Calculations with PBE+D3(BJ) in VASP 6.6.1 determine the biaxial strain in the (010) plane at which the in-plane stress of VReMo2S8 (Pmm2) comes to -6.00 GPa, within 0.50 GPa. Settings other than -2.4, -1.2, +1.2 and +2.4 % are not available.

A first run at -1.2 % yields -2.78 GPa. The current value is too high. It is known that more stretching needs more tensile stress, so the search moves to -2.4 % and obtains -5.78 GPa. The target -6.00 GPa is met within the tolerance, which ends the search after two runs.